Which of the crystals of three elements meets the minimum direct gap requirement

We look for a crystal with a minimum direct gap of 2.2 eV, within 0.1 eV, among 9 crystals of three elements. Candidates are calculated one at a time with HSE06, using VASP 6.6.1. The calculations were performed on crystal structures previously relaxed with r2SCAN. Below is a table of the candidates and their known mean atomic mass.

```
candidate  structure  mean atomic mass (u)
HgCdTe2       Pmc2_1                 142.1
BeSnAs2        I-42d                  69.4
MgZnTe2          R3m                  86.2
LaYN2         P4/mmm                  64.0
TiSnF6         Fm-3m                  35.1
Al3Ga2P5       I-4m2                  37.5
V2Cd2O7         C2/m                  39.9
ScGa3N4           Pm                  38.8
MgZn3O4       Pmc2_1                  35.6
```

Since earlier results for crystals of three elements mostly pair a higher mean atomic mass with a smaller minimum direct gap, the mean atomic mass of each candidate serves as a guide to its minimum direct gap.

A first calculation for TiSnF6 gives a minimum direct gap of 3.8 eV.

This is too high, so the next candidate has a higher mean atomic mass: MgZnTe2, whose mean atomic mass is 86.2 u. It gives 2.3 eV.

The result lies within the tolerance, which makes this the crystal the search set out to find.